The task is to find which of 10 crystals that contain silicon has an effective electron mass of 0.605 mₑ, within 0.040 mₑ. The effective electron mass is calculated for one candidate at a time with PBEsol in GPAW 26.7.0. The calculations used structures previously relaxed with r2SCAN.

The candidates and their band gap, known from earlier calculations, are as follows.

| candidate | structure | band gap (eV) |
|---|---|---|
| Si3GeO8 | P3 | 5.06 |
| Mg3ZnSi2Sn2O12 | P1 | 2.22 |
| Si2SnN4 | Pm | 2.18 |
| TiSiO4 | P-3m1 | 3.28 |
| SiGeSn2O8 | Immm | 1.27 |
| SiCO4 | P-6m2 | 6.00 |
| Si2GeSnO8 | P3m1 | 3.11 |
| Si3CO8 | Fmm2 | 6.26 |
| HfSi2SnO8 | P2 | 3.58 |
| Cd2SiSnP4 | I-4 | 1.09 |

For crystals that contain silicon, earlier results indicate that the effective electron mass is mostly larger where the band gap is larger. This trend is used to select the next candidate.

For the first candidate, Mg3ZnSi2Sn2O12, the effective electron mass comes out as 0.354 mₑ. With the value too low, the next choice is TiSiO4, whose band gap of 3.28 eV is larger. The calculation gives 1.221 mₑ. Since the value exceeds the target, the search moves to a smaller band gap and takes Si2GeSnO8 (3.11 eV). Its result is 0.590 mₑ. This lies within the tolerance, which identifies this crystal as the one sought.